Objective: identify which of 9 crystals that contain cobalt has a density of states near the Fermi level of 1.082 states/eV per atom, within 0.030 states/eV per atom. The density of states near the Fermi level is calculated for one candidate at a time with PBEsol in Quantum ESPRESSO 7.5. Each candidate is listed with its mean atomic mass, which does not need to be calculated.

| candidate | mean atomic mass (u) |
|---|---|
| CoNiPd2 (P3m1) | 82.62 |
| ScMnCoMo (P4mm) | 63.69 |
| CoPdSi2 (P2_1) | 55.38 |
| CoSb (P6/mmm) | 90.35 |
| TiCo3Ir3Mo (P-4m2) | 112.16 |
| CoRuSi4 (P4/mmm) | 45.39 |
| NbCo3 (Cu3Au type) | 67.43 |
| Co2NiPt3 (C2/m) | 126.97 |
| FeCoPd (P-3m1) | 73.73 |

For crystals that contain cobalt, earlier results indicate that mean atomic mass and density of states near the Fermi level mostly rise together: a higher mean atomic mass goes with a higher density of states near the Fermi level. This relation is used to select candidates.

The first candidate is FeCoPd. Its density of states near the Fermi level is 0.904 states/eV per atom.

To raise the result, CoSb is chosen, whose mean atomic mass is higher (90.35 u). Its value is 0.779 states/eV per atom.

The value for CoSb deviates from the trend expected from its mean atomic mass. Factors other than mean atomic mass evidently contribute. The search goes on. To raise the result, Co2NiPt3 is chosen, whose mean atomic mass is higher (126.97 u). Its value is 1.074 states/eV per atom.

This crystal meets the criterion, which concludes the search.